## Crystals of three elements: looking for a chosen Debye temperature

Using PET-OMAD-S in UPET, we go through 9 crystals of three elements one by one, looking for a Debye temperature of 363.93 K within 10.00 K.

Earlier calculations give the mean nearest-neighbour distance of each candidate, listed below.

```
candidate,structure,mean nearest-neighbour distance (Å)
Hg5Te4Se,R3m,2.771
CaZrIr4,F-43m,2.762
Pd3PtAs8,R-3,2.455
In3SbS3,R3c,2.625
Hf4CN3,Pm-3m,2.262
NaLiGe2,C2,2.679
TaNbW12,Cmmm,2.728
HfWN2,C2/m,2.199
WSiSn,Cm,2.657
```

Earlier results for crystals of three elements show that those with a larger mean nearest-neighbour distance mostly have a lower Debye temperature, which helps choose where to look next. Our first calculation is for Hf4CN3 and gives 512.40 K. The result is too high, so the next mean nearest-neighbour distance should be larger. In3SbS3 has 2.625 Å. It gives 221.01 K. The linear estimate from the last two results is a mean nearest-neighbour distance of about 2.447 Å. We take Pd3PtAs8, at 2.455 Å the nearest one left, and get 338.36 K. No candidate left to try has a mean nearest-neighbour distance between 2.262 Å and 2.455 Å, which is where the results so far and the search rule place the wanted crystal. The search therefore ends without finding it. For reference, the closest value was 338.36 K, for Pd3PtAs8.